This search finds the share of O replaced by N for which the gap between filled and empty levels of SiO2 (Ima2) equals 6.81 eV within 0.30 eV. Calculations: PBE+D3(BJ), GPAW. The structures were relaxed beforehand with PBEsol. The search is limited to 0, 4.17, 6.25 and 12.5 %. Runs at other settings are not possible.

A first calculation at 6.25 % returns 0.77 eV.

That is too low. We need a second point to see the trend and choose 0 %. The result is 6.69 eV. This is within the tolerance, so the search ends.